## Setting the minimum direct gap of Ge4TeSe2S (Pm) through the choice of strain along [010] under uniaxial stress

We look for the strain along [010] under uniaxial stress that brings the minimum direct gap of Ge4TeSe2S (Pm) to 0.77 eV, to within 0.01 eV, with LDA calculations run in CP2K 2026.2. The calculations use structures relaxed previously with rev-vdW-DF2. Calculations are limited to the settings -3, -2, -1 and 0 %.

The run at 0 % comes first and returns 0.65 eV. An extreme setting was tried first. Its result falls short of the target, which leaves settings on one side only. Next: −1 %, with 0.70 eV.

A straight line through the last two runs reaches the target near −2.4 %. The nearest available setting is −2 %, which gives 0.77 eV. That meets the target 0.77 eV within the tolerance. Search complete after three runs.